Calculations with PBE in VASP are used to find the strain along [11-20] under uniaxial stress at which the mean nearest-neighbour distance of AlGa5N6 (P31m) equals 1.943 Å within 0.001 Å. Runs are restricted to -2, -1, 0, +1 and +2 %, and the search is confined to these settings.

The search begins at 0 %, with a result of 1.940 Å. It is known that stretching a crystal usually moves its atoms apart. Because the current value is too low, the next run used +2 % and obtained 1.946 Å. Drawing a straight line through the last two results puts the target near +1.0 %. The run at +1 %, the nearest setting, gives 1.943 Å. Since the result is within the tolerance, the search ends.